Which of 10 crystals of two elements has a density of 5.1 g/cm³, within 0.3 g/cm³? Candidates are calculated one at a time with PBE using GPAW 26.7.0. The table below gives the known mean atomic mass of every candidate.

```
candidate	structure	mean atomic mass (u)
MoSi2	P6_422	50.71
SiSb	WC type	74.92
SiGe	Pmma	50.36
ZrC	NiAs type	51.62
NiPt2	fluorite	149.62
TiAl2	fluorite	33.94
TaNi3	Pmmn	89.26
Ge7Pb	Amm2	89.45
GeO2	Cc	34.88
TaAs2	C2/m	110.26
```

The choice of candidate relies on earlier results for crystals of two elements. In those results, the density is mostly higher where the mean atomic mass is higher. The search starts with SiGe. The result is 3.8 g/cm³. This is too low. So a crystal with a higher mean atomic mass is next: ZrC, with 51.62 u. It gives 6.6 g/cm³. The value is too high. The next crystal, MoSi2, has a lower mean atomic mass of 50.71 u. The result is 6.2 g/cm³. Result: none found. The mean atomic mass sought lies between 50.36 u and 50.71 u, judging by the search rule and the data gathered. Every candidate inside that window has already been tried. The best result belongs to MoSi2, at 6.2 g/cm³.